Here we search for the share of Ga replaced by Al at which the band gap of ScGaN2 (R-3m) equals 3.81 eV to within 0.04 eV, using r2SCAN0 in VASP 6.6.1. Before these calculations, all structures were relaxed with PBE. The settings we can compute are limited to 0, 33.3, 66.7 and 100 %.

We start at 100 %, which gives 3.02 eV. A first run at the outermost setting gave a value that was too low. The only way to go from there is toward the other end, so we tried 66.7 % next and got 3.32 eV. The linear estimate from the last two runs is about 12 %. The nearest setting we can use is 0 %, and it gives 3.80 eV. That falls within the tolerance, which finishes the search after three runs.